**Which of the crystals of three elements has the band gap we want?**

In this exercise I search 12 crystals of three elements for a band gap of 1.354 eV, within 0.100 eV, calculating one candidate at a time with LAK in VASP 6.6.1. For the structures themselves I relied on a prior relaxation with PBEsol. For each candidate I already have the mean atomic mass, shown in the table below.

| candidate | structure | mean atomic mass (u) |
|---|---|---|
| Zn4CdS5 | R3m | 53.42 |
| SiGeO4 | P2_1/c | 27.45 |
| AgBiTe2 | R-3m | 143.01 |
| KLaSb | Imm2 | 99.92 |
| CsPbF3 | cubic perovskite | 79.42 |
| Zr2Pb3O7 | I4/mmm | 76.34 |
| Ru4Si3Ge | R3 | 70.15 |
| SnSiO4 | P2_1 | 35.13 |
| In2IBr | C2/m | 109.11 |
| CuPb2O3 | Immm | 87.66 |
| NaBiS2 | Cmmm | 74.02 |
| NaAlPb | P4/nmm | 85.72 |

To pick candidates, I rely on what earlier results show for crystals of three elements: those with a higher mean atomic mass mostly have a smaller band gap.

The first candidate is CsPbF3, and its band gap comes out as 3.150 eV.

Too high. The next candidate should have a higher mean atomic mass, so I pick In2IBr (109.11 u), which gives 1.307 eV.

This is the crystal I was after, which ends the search.